The question was at which biaxial strain in the (111) plane the density of MgTe2 (Pa-3) comes to 5.54 g/cm³, within 0.01 g/cm³. I answered it by calculations with PBEsol in GPAW. Runs are possible only at the following settings: -1.5, 0, +1.5 and +3 %.

The first run, at 0 %, gave 5.43 g/cm³.

With the result too low, I relied on the fact that stretching a crystal usually lowers its density. That points towards -1.5 %, which gave 5.54 g/cm³. As this is within the tolerance, no further runs were needed. The search took two runs in total.